For Ga2In2AsN3 (R3m), the thickness of a film with (11-20) faces is sought at which the minimum direct gap equals 0.67 eV to within 0.02 eV. The runs use r2SCAN in the unnamed code. Calculations can be done at 3.5, 5.3, 7.1 and 8.9 Å and at no other setting.

A first calculation at 3.5 Å yields 2.03 eV. A value that is too high at the outermost setting leaves a single direction open. The search therefore continues with 7.1 Å and obtains 0.62 eV. The results at 3.5 Å and 7.1 Å enclose the target. The next run is therefore at 5.3 Å, between them, and yields 0.68 eV. With this value the target of 0.67 eV is met, and no further run is needed.